The aim was to find the biaxial strain in the (0001) plane at which the density of Zn8Se3S5 (P3m1) reached 4.56 g/cm³ within 0.01 g/cm³. This was determined from PET-MAD-S 1.6 calculations in UPET 0.3.1. The grid of settings comprised -2, -1, 0, +1 and +2 % only.

The first run, at 0 %, gave 4.60 g/cm³. The result was too high. It is known that stretching a crystal usually lowers its density. The search therefore moved to +2 %, and this run gave 4.48 g/cm³. According to a linear estimate based on the last two runs, the target lay at about +0.7 %. The next run was therefore made at +1 %, giving 4.54 g/cm³. Between 0 % and +1 %, two adjacent settings, the results enclosed the target of 4.56 g/cm³, but neither came within the tolerance. The closer of the two was +1 %, which gave 4.54 g/cm³. By linear interpolation, the target would be reached at about +0.7 %.

For reference, the runs were collected in the table below, arranged in the sequence in which they were made.

| strain (%) | density (g/cm³) |
|---|---|
| 0 | 4.60 |
| 2 | 4.48 |
| 1 | 4.54 |